Which of 15 yttrium-doped crystals has a change in volume per atom of 1.76 %, within 0.10 %? The change in volume per atom is calculated with PBEsol in the unnamed code, one candidate at a time. Known values of the distance to the site's neighbours, from earlier calculations, for each candidate:

| candidate | crystal structure | defect | mean distance to neighbours (Å) |
|---|---|---|---|
| ZrSiO4 | I4_1/amd | Y-doped, cell of 48 atoms | 2.3005 |
| WN | WC type | Y-doped, cell of 36 atoms | 2.2869 |
| In2S3 | R-3c | Y-doped, cell of 30 atoms | 2.6999 |
| Hf3TiO8 | P-43m | Y-doped, cell of 48 atoms | 2.1119 |
| Sc2O3 | C2/m | Y-doped, cell of 45 atoms | 2.2417 |
| Cu2ZnSnSe4 | I-4 | Y-doped, cell of 32 atoms | 2.7000 |
| ThTc2Si2 | I4/mmm | Y-doped, +1.6% biaxial strain in the (001) plane, cell of 25 atoms | 3.2657 |
| BaMg2Zn2Si3 | P-4m2 | Y-doped, cell of 32 atoms | 3.3278 |
| ZrO2 | P4_2/nmc | Y-doped, cell of 24 atoms | 2.2723 |
| ScTe | NiAs type | Y-doped, +1% biaxial strain in the (0001) plane, cell of 36 atoms | 3.0069 |
| CaB3C3 | R3m | Y-doped, cell of 28 atoms | 2.7253 |
| ThGa2 | P6/mmm | Y-doped, cell of 24 atoms | 3.1897 |
| SrHfP2 | R-3m | Y-doped, cell of 28 atoms | 2.8630 |
| BaTiO3 | P4mm | Y-doped, cell of 40 atoms | 2.7498 |
| Gd2O3 | P-3m1 | Y-doped, cell of 30 atoms | 2.3650 |

Among yttrium-doped crystals, earlier results show that a larger distance to the site's neighbours mostly goes with a smaller change in volume per atom, and the choice follows this.

1. For Y-doped ZrO2, the first candidate, the change in volume per atom is 1.98 %.
2. Since the result exceeds the target, Y-doped Gd2O3 follows, with a larger distance to the site's neighbours of 2.3650 Å, and yields −0.37 %.
3. Drawing a straight line through the last two points suggests a distance to the site's neighbours of roughly 2.2810 Å, so Y-doped WN (2.2869 Å) is next. It gives 1.71 %.

This crystal is the one sought, matching 1.76 %. The search ends after three runs.